**The density of crystals of space group P6_3mc and the search for a target value**

To find the crystal among 8 crystals of space group P6_3mc whose density is 8.34 g/cm³, within 0.20 g/cm³, the candidates were calculated one by one with MACE at the MACE-MPA-0+D3(BJ) level. The mean atomic mass of every candidate is already known and is listed in the table below.

```
candidate  mean atomic mass (u)
MgS                        28.2
MgTe                       76.0
ZrSeS                      67.4
MgO                        20.2
MgSe                       51.6
YScCO                      40.5
PtSeS                     102.0
WTeSe                     130.1
```

The choice of candidates was guided by earlier results for crystals of space group P6_3mc, which show that those with a higher mean atomic mass mostly have a higher density as well.

I started with MgS, and its density comes out as 2.09 g/cm³. The result is too low, which points to a higher mean atomic mass. The next candidate is therefore PtSeS, with a mean atomic mass of 102.0 u, and it gives 8.33 g/cm³. This meets the target of 8.34 g/cm³ within the tolerance, so the search ends with this crystal after two runs.